## The volume per atom of C (R-3m) as a function of biaxial strain in the (0001) plane

This section follows a search for the biaxial strain in the (0001) plane at which the volume per atom of C (R-3m) equals 8.62 Å³ within 0.04 Å³, using rev-vdW-DF2 in VASP. The calculations can only be run at the following settings: -4.5, -3, -1.5 and 0 %.

A first calculation at 0 % yields 8.93 Å³. As stretching a crystal usually gives it more volume, and the present value is too high, the search moves towards −3 %. With this setting we obtain 8.33 Å³. A straight line through the last two runs reaches the target at about −1.6 %. The nearest setting available is −1.5 %, which gives 8.63 Å³. This result is close enough to the target of 8.62 Å³, and the search stops after three runs.